At which share of Sr replaced by Ba does the mean nearest-neighbour distance of SrS (rock salt) come to 3.1812 Å, within 0.0100 Å? Calculations with r2SCAN in GPAW answer the question. For this question, the data set offers runs at 0, 25, 75 and 100 % and nowhere else.

The first run, at 100 %, gives 3.2202 Å. A value that is too high at the outermost setting leaves only one direction open. The search therefore tries 25 % next and obtains 3.0798 Å. A linear estimate from the last two runs puts the target near 79 %. We run at 75 %, the closest setting available, and obtain 3.1777 Å. This lies within the tolerance, so the search stops.